Using the biaxial strain in the (110) plane to reach a given mean nearest-neighbour distance for ScSb (rock salt)

The task is to find the biaxial strain in the (110) plane at which ScSb (rock salt) has a mean nearest-neighbour distance of 2.874 Å, within 0.002 Å. The calculations are carried out with PBEsol in the unnamed code. The set of available settings is limited to -1, -0.5, 0, +0.5 and +1 %.

We start at 0 %, which gives 2.902 Å. Our value is too high. It is known that stretching a crystal usually moves its atoms apart, so the search continues with -1 %. This gives 2.873 Å. That is within the tolerance, so the search finishes after two runs. If we interpolate between the runs, exactly 2.874 Å corresponds to about -0.966 %.